## Target volume per atom for KTlTeCl6 (P4_2/mmc): search over pressure

This search targets a volume per atom of 24.6 Å³, within 0.1 Å³, for KTlTeCl6 (P4_2/mmc), varying the pressure. All runs use LDA in VASP 6.6.1. Runs can be performed at 0, 1.5, 3 and 4.5 GPa, and at no other setting.

The first run, at 0 GPa, gives 25.9 Å³. It is known that pressure lowers the volume per atom. As the value was too high, the search moved to 3 GPa, and the result was 23.7 Å³.

A linear estimate based on the last two runs points to about 1.8 GPa, and the nearest available setting, 1.5 GPa, yields 24.6 Å³. The deviation from the target is within the tolerance. The search therefore ends.

For reference, the runs are tabulated below in the order in which they were made.

| pressure (GPa) | volume per atom (Å³) |
|---|---|
| 0 | 25.9 |
| 3 | 23.7 |
| 1.5 | 24.6 |